I look among 9 films with (110) faces for one with an electron affinity of 3.657 eV, within 0.100 eV. Each candidate is calculated separately with PBE+D4 in CP2K. Before these calculations, I relaxed the crystal structures with a different method, PBE.

Earlier calculations give the band gap for each candidate, as listed here.

| candidate | crystal structure | film | band gap (eV) |
|---|---|---|---|
| AlN(110) | rock salt | 10.1 Å | 1.1 |
| AlHO2(110) | Pnma | 4.1 Å | 4.0 |
| InAs(110) | zinc blende | 4.4 Å | 1.5 |
| ZnO(110) | zinc blende | 11.5 Å | 1.1 |
| BaSrCl2F2(110) | Imma | 8.6 Å | 5.2 |
| InCuSe2(110) | I-42d | 4.2 Å | 1.2 |
| BaO(110) | rock salt | 7.9 Å | 1.7 |
| NaC(110) | I4_1/acd | 4.8 Å | 3.8 |
| AlAs(110) | zinc blende | 22.3 Å | 1.0 |

I choose the candidates using a trend from earlier results: among films with (110) faces, the electron affinity is mostly smaller where the band gap is larger.

My first calculation is for AlAs(110), which gives 4.381 eV. I need a lower value, so I go to a crystal with a larger band gap. For BaO(110), with 1.7 eV, I get 1.068 eV. I draw a straight line through the last two points and read off a band gap of about 1.2 eV. Among those left, InCuSe2(110) (1.2 eV) is nearest, and I get 4.048 eV. This is too high, so I take a crystal with a larger band gap next: InAs(110), whose band gap is 1.5 eV. It gives 3.631 eV. This is the crystal I was after, which ends the search.